We look for the biaxial strain in the (010) plane at which Sc3TaO7 (C222_1) has an effective electron mass of 1.50 mₑ. A deviation of up to 0.01 mₑ is accepted. Each run is a PBEsol calculation with VASP 6.6.1. Runs are only possible at -0.8, 0, +0.8 and +1.6 %.

We start at 0 %. The result is 1.58 mₑ. This is too high. One run does not show which way to go, so we try +0.8 % next. It gives 1.49 mₑ. This value is close enough to the target of 1.50 mₑ. The search took two runs.